Finding the share of Al replaced by Ga that sets the lattice parameter a of Al4SbAs3 (P-43m)

Calculations with PET-OMat-S in UPET 0.3.1 are used to locate the share of Al replaced by Ga at which the lattice parameter a of Al4SbAs3 (P-43m) equals 5.8627 Å to within 0.0008 Å. Runs are available only at 0, 25, 50, 75 and 100 %.

We begin at 100 % and obtain 5.8752 Å. With the first run at an end of the range and its result too high, the remaining candidates lie on one side. 75 % is run next and gives 5.8706 Å. The last two results, joined by a straight line, point to about 32 %. We run the nearest available setting, 25 %, and obtain 5.8628 Å. This is within the tolerance, and the search ends.